## Finding the share of In replaced by Ga that gives In4SbP3 (P-43m) a chosen volume per atom

Calculations with PBE in VASP 6.6.1 seek the share of In replaced by Ga at which the volume per atom of In4SbP3 (P-43m) equals 25.99 Å³, within 0.30 Å³. The possible settings are 0, 25, 50, 75 and 100 %. Values between them were not calculated.

At 0 %, the first result is 28.80 Å³. A result that is too high at an extreme setting leaves settings on one side only. The search therefore continued with 25 %. This run gave 27.26 Å³.

The last two runs define a straight line. It meets the target at about 46 %. The next run is at 50 %, the nearest setting. The result is 25.79 Å³. This is close enough to the target. The search took three runs in all.

A full list of the runs follows. The table keeps the order in which they were made.

\begin{tabular}{lr}
\hline
share replaced (\%) & volume per atom (Å³) \\
\hline
0 & 28.80 \\
25 & 27.26 \\
50 & 25.79 \\
\hline
\end{tabular}